**Share of Zn replaced by Mg as a handle on the volume per atom of ZnCN2 (I-42d)**

I looked for the share of Zn replaced by Mg that brings the volume per atom of ZnCN2 (I-42d) to 14.291 Å³, within 0.030 Å³, using PET-OMat-S in UPET 0.3.1. The calculations can only be done at 0, 25, 50, 75 and 100 %. Any answer has to come from that set.

I started at 75 % and got 14.125 Å³. That falls short of the target. To find the direction, the second run is at 50 %, giving 13.967 Å³.

Since the step went the wrong way, I tried 100 % on the other side instead, which gives 14.290 Å³. Good enough, as it's inside the tolerance, and the search ends there.

Here is the complete set of runs in the order they were made:

```
share replaced (%)  volume per atom (Å³)
75                                14.125
50                                13.967
100                               14.290
```